### Identifying, among films that contain zinc, a crystal with a specified surface energy

The search covers 8 films that contain zinc, of which one with a surface energy of 0.696 J/m², to within 0.040 J/m², is required. Each candidate is calculated individually with PBEsol+D3 in SIESTA. The candidates, together with their mean nearest-neighbour distances from earlier calculations, are listed below.

```
candidate,crystal structure,film,mean nearest-neighbour distance (Å)
MgZnSe2(11-20),R3m,8.2 Å,2.45
ZnF2(110),rutile,10.2 Å,1.98
K2Zn6O7(110),P4_2/mnm,7.7 Å,2.00
ZnS(110),zinc blende,3.9 Å,2.26
Zn3Te2Se(11-20),P3m1,4.3 Å,2.50
ZnO(110),zinc blende,4.8 Å,1.90
Zn2CdO3(110),Cmc2_1,10.1 Å,1.97
ZnHg2Te3(010),Imm2,6.9 Å,2.71
```

Among films that contain zinc, a larger mean nearest-neighbour distance has in earlier results mostly gone together with a lower surface energy. The search draws on this tendency.

For Zn3Te2Se(11-20), the first candidate, the calculation yields 0.459 J/m². To raise the result, the search moves to a smaller mean nearest-neighbour distance, selecting ZnS(110) (2.26 Å). The value obtained is 0.712 J/m². The calculation for ZnS(110) gives 0.712 J/m², which meets the target after two runs.